# Biaxial strain in the (001) plane as a control on the in-plane stress of Si11Sn (C222)

Which biaxial strain in the (001) plane gives Si11Sn (C222) an in-plane stress of 2.5 GPa, within 0.3 GPa, is the question here, and calculations with PET-MAD-S 1.6 in UPET 0.3.1 settle it. Only the settings -1.5, -0.75, +0.75 and +1.5 % enter the calculations, so the answer must come from among them.

At -0.75 %, the first calculation yields -1.2 GPa. The value so far is too low. Since more stretching needs more tensile stress, the search moves to +0.75 %, which gives 1.3 GPa. From the last two runs, a linear estimate gives about +1.47 %. The nearest setting we can use is +1.5 %, which yields 2.6 GPa. With this result inside the tolerance, the search concludes.